Which of 8 crystals of space group Pnma that contain carbon has a band gap of 4.219 eV, within 0.200 eV? Band gap is calculated for one candidate at a time with HSE06+D3 in VASP.

The table lists the mean nearest-neighbour distance of every candidate, taken from earlier calculations.

```
candidate  mean nearest-neighbour distance (Å)
CO                                      1.1316
H4CN2O                                  1.0737
CO2                                     1.1625
H4CSN2                                  1.1386
H4SeCN2                                 1.1602
SeC                                     1.6592
TeH4CN2                                 1.1883
Te2C                                    1.8981
```

For crystals of space group Pnma that contain carbon, earlier results indicate that the band gap is mostly smaller where the mean nearest-neighbour distance is larger. Candidates are selected accordingly.

1. First calculated: Te2C, with a band gap of 1.593 eV.
2. Since the value is below the target, SeC is chosen for its smaller mean nearest-neighbour distance (1.6592 Å). Result: 4.188 eV.

This is the crystal being searched for, and the search ends.